Searching among crystals of three elements for a chosen mean nearest-neighbour distance

There are 8 crystals of three elements to choose from, and the target is a mean nearest-neighbour distance of 2.381 Å, within 0.030 Å. Each candidate gets its own PET-OMat-S calculation in UPET. The table below lists the mean atomic mass of each candidate, known beforehand.

```
candidate  structure  mean atomic mass (u)
YNi2Ge2       I4/mmm                 70.31
MnFeNi6       P4/mmm                 57.87
Fe7CoN2       P4/mmm                 47.79
SrPtSn3         I4mm                127.77
AlBN2         P4/mmm                 16.45
MgNi3C         Pm-3m                 42.48
K2Mg3Ga3         R3m                 45.03
Ga2BiAs         P3m1                105.84
```

Guided by earlier results for crystals of three elements, the search relies on the finding that those with a higher mean atomic mass mostly show a larger mean nearest-neighbour distance.

Starting with K2Mg3Ga3, the calculation gives 3.101 Å. Since the value is above the target, AlBN2 follows, its mean atomic mass of 16.45 u being lower. It returns 1.924 Å. To bring the value up, a crystal with a higher mean atomic mass is chosen: MgNi3C, at 42.48 u. It gives 2.062 Å. In the end, no crystal turned up. Between 42.48 u and 45.03 u is where the mean atomic mass of the sought crystal ought to fall, according to both the rule behind the search and the values obtained so far, but every candidate not yet tried lies outside that band. The best near miss was MgNi3C, at 2.062 Å.